**Selection of a crystal from crystals that contain aluminium by its Young's modulus**

A Young's modulus of 108.80 GPa, with a tolerance of 6.00 GPa, is to be found among 8 crystals that contain aluminium. Each candidate is calculated separately with PET-OMat-S in UPET. The following table lists the previously calculated volume per atom of each candidate.

```
candidate,volume per atom (Å³)
Al6CuIrMo (I4mm),17.33
AlGaInSb3 (Cm),32.12
TaNbAlMo3 (Cmm2),16.46
ThAl8Fe4 (I4/mmm),15.00
Al2NiAg (Heusler),14.12
Ta2NbAl9 (Fmmm),16.01
Al2InSbAs2 (Imm2),27.50
YAl7N8 (P4/mmm),9.48
```

Among crystals that contain aluminium, Young's modulus mostly falls as volume per atom rises according to earlier results. This trend was used to pick the next candidate.

The search begins with AlGaInSb3. Its Young's modulus comes out as 58.70 GPa.

The value is too low. A candidate with a smaller volume per atom, Al6CuIrMo at 17.33 Å³, was calculated next and yields 81.84 GPa.

Too low a value is obtained, so the search moves to a smaller volume per atom. ThAl8Fe4, at 15.00 Å³, gives 201.16 GPa.

The linear estimate based on the last two points gives a volume per atom of about 16.80 Å³. Among the candidates not yet calculated, TaNbAlMo3 is closest at 16.46 Å³. It gives 163.04 GPa.

The search is concluded without a match. Based on the results so far and the selection rule used, the sought crystal should have a volume per atom between 16.46 Å³ and 17.33 Å³, but none of the untried candidates falls in that range. The closest result, 81.84 GPa, was obtained for Al6CuIrMo.